The aim of this series is to determine at which pressure the change in volume per atom of NiSi2 (fluorite) reaches -5.737 %, within 0.300 %. Calculations with PBEsol in SIESTA 5.4.2 are used to answer this. Calculations can be carried out only at the following settings: 5, 10, 15 and 20 GPa.

The initial run was made at 15 GPa and produced -7.729 %. To determine the direction of change, given that the value is too low, a second run was made at 20 GPa. It produced -9.690 %. On a straight-line estimate through the last two results, the target lies at about 9.9 GPa. The next run was therefore made at 10 GPa, the nearest possible setting, and gave -5.530 %. The result is within the tolerance, so no further runs are required.